This section searches 10 crystals of four elements for a refractive index at 193 nm of 1.07, within 0.04. Calculations are done individually with VASP, using r2SCAN.

Values of band gap for each candidate, from earlier calculations, are listed below.

| candidate | band gap (eV) |
|---|---|
| Ti2FeNiO6 (R3) | 0.2 |
| Ga2InAgS4 (I4/m) | 0.4 |
| Cd2Cu2AsP (P-6m2) | 0.0 |
| Mg4ZnSnO6 (P-3m1) | 0.5 |
| ZnCdC2N4 (R-3m) | 2.7 |
| Mg2GaAgS4 (I-42m) | 2.6 |
| MgBe3Ge4P8 (C2) | 1.3 |
| Cu2PdPtO4 (P2/m) | 0.0 |
| Ba2PdPbO4 (I4/mmm) | 0.0 |
| Sc2In2N3F3 (C2) | 2.1 |

Among crystals of four elements, a larger band gap has mostly been found together with a higher refractive index at 193 nm in earlier results. This trend is used to select candidates.

MgBe3Ge4P8 is calculated first and gives 1.73. Above target. Next is Cd2Cu2AsP, with a smaller band gap (0.0 eV). Result: 1.10. Result: Cd2Cu2AsP, with 1.10. The target of 1.07 is met after two runs.